For Si7PbC8 (P3m1), which pressure gives a minimum optical phonon frequency of 60 cm⁻¹ within 1 cm⁻¹? Calculations with PBEsol in the unnamed plane-wave code decide. Runs can be made only at 0, 5, 10 and 20 GPa.

Run 1 (5 GPa): 58 cm⁻¹. The result falls short of the target. To find the direction, a second run is made at 10 GPa, giving 56 cm⁻¹. The linear estimate is about 0.0 GPa, and the nearest setting available is 0 GPa. It gives 61 cm⁻¹. This is close enough to the target, and the search ends here after three runs.